## Screening films that contain boron by density of states near the Fermi level

Which of 11 films that contain boron has a density of states near the Fermi level of 0.62 states/eV per atom, within 0.01 states/eV per atom? Each candidate is calculated in turn. The calculations use PBEsol in Quantum ESPRESSO 7.5.

Each candidate already has a calculated mean nearest-neighbour distance. The values are as follows.

| candidate | crystal structure | film | mean nearest-neighbour distance (Å) |
|---|---|---|---|
| FeNiB2(110) | Amm2 | 6.2 Å | 1.908 |
| LaRh2B2C(100) | I4/mmm | 7.7 Å | 1.899 |
| MnCoB2(100) | Pmn2_1 | 9.0 Å | 1.933 |
| Co3BP2(100) | – | 8 Å, B at the surface | 2.100 |
| ScBC(11-20) | P6_3/mmc | 8.7 Å | 1.891 |
| Mn2AlB2(100) | Cmmm | 5.7 Å | 1.991 |
| MoB4(110) | Immm | 7.6 Å | 1.823 |
| ZrB2(11-20) | P6/mmm | 6.3 Å | 1.991 |
| InBAsN(11-20) | R3m | 5.2 Å | 1.766 |
| La3Ni2B2N3(100) | I4/mmm | 7.4 Å | 1.951 |
| TiB2(11-20) | P6/mmm | 9.1 Å | 1.925 |

The candidates are films that contain boron. For such films that contain boron, earlier results link a larger mean nearest-neighbour distance with a higher density of states near the Fermi level in most cases. The choice relies on this link.

The first candidate is ScBC(11-20). Its density of states near the Fermi level comes out at 0.39 states/eV per atom. That is too low. The next candidate has a larger mean nearest-neighbour distance. It is Mn2AlB2(100), with a mean nearest-neighbour distance of 1.991 Å. It gives 0.54 states/eV per atom. This lies below the target. The search moves to a larger mean nearest-neighbour distance. The candidate is Co3BP2(100) (2.100 Å), and it gives 0.61 states/eV per atom. That is the crystal looked for. No further candidates are needed.